In this example we had 9 crystals of space group C2/m and wanted to find one with a minimum direct gap of 1.1 eV, within 0.1 eV. We calculated the minimum direct gap with PBEsol in VASP, one candidate at a time. Before starting, we collected the formation energy of every candidate from earlier calculations, as shown in the following table.

| candidate | formation energy (eV/atom) |
|---|---|
| LuYSi2O7 | -3.322 |
| Rb3GaO3 | -1.621 |
| Sc2Ga2InN5 | -0.824 |
| Mg4ZnO5 | -2.540 |
| Y2O3 | -3.671 |
| BaSr3F8 | -3.946 |
| Sr2CN2Cl2 | -1.649 |
| Pb2SeS | -0.541 |
| Mg3ZnS4 | -1.243 |

Among crystals of space group C2/m, a higher formation energy had mostly gone together with a smaller minimum direct gap in earlier results. This pattern helped us decide which candidate to try. Our first calculation was for BaSr3F8, which gave 6.8 eV. Too high. We moved to a crystal with a higher formation energy and chose Pb2SeS, at -0.541 eV/atom. Its result was 0.2 eV. A straight line through the last two results put the target at a formation energy of about -1.005 eV/atom. Of the candidates left, Sc2Ga2InN5 came nearest (-0.824 eV/atom), and it gave 2.0 eV. This search did not find a crystal, and it is worth seeing why it stopped. The results so far, read through the search rule, placed the wanted formation energy between -0.824 eV/atom and -0.541 eV/atom, and no untried candidate lay in that range. The closest one was Sc2Ga2InN5, with 2.0 eV. In total the search took three runs.